## The Young's modulus across crystals that contain scandium and the search for a chosen value

Among 12 crystals that contain scandium, the search is for a crystal with a Young's modulus of 208.1 GPa, within 10.0 GPa, and the candidates are taken one by one and calculated with PET-OMAD-S+D3(BJ) using UPET 0.3.1. As a starting point, the table below collects the volume per atom of each candidate, as obtained in earlier calculations.

```
candidate         volume per atom (Å³)
ScAlN2 (P4/mmm)                  9.669
Sc2AlInN4 (P3m1)                13.202
ScGa2In3P6 (Cm)                 22.939
YSc4N5 (Immm)                   11.502
YSc2GaN4 (Cmmm)                 11.243
ScGaN2 (R-3m)                   10.051
ScAl2GaN4 (R-3m)                 9.086
YSc2InN4 (I-4m2)                12.042
Sc2GaIn2N5 (R3m)                11.105
ScN (rock salt)                 10.836
Sc2AlInN4 (C2/m)                10.556
YSc4InN6 (Cm)                   11.634
```

Among crystals that contain scandium, a larger volume per atom has mostly gone together with a lower Young's modulus in earlier results, which provides a guide for the search. Starting with ScN, the calculation gives a Young's modulus of 409.4 GPa. The result lies above the target, so the next candidate should have a larger volume per atom. This is Sc2AlInN4 (P3m1), whose volume per atom is 13.202 Å³, and it yields 114.7 GPa. From a straight line through the last two results, the target should correspond to a volume per atom of roughly 12.452 Å³, and the nearest remaining candidate, YSc2InN4 with 12.042 Å³, gives 308.4 GPa. Across the three runs carried out, no crystal met the requirement. The guiding rule and the values already obtained indicate that the desired volume per atom should lie between 12.042 Å³ and 13.202 Å³, and because none of the untried candidates falls inside these bounds, the search was brought to an end. The nearest value was found for Sc2AlInN4 (P3m1), namely 114.7 GPa.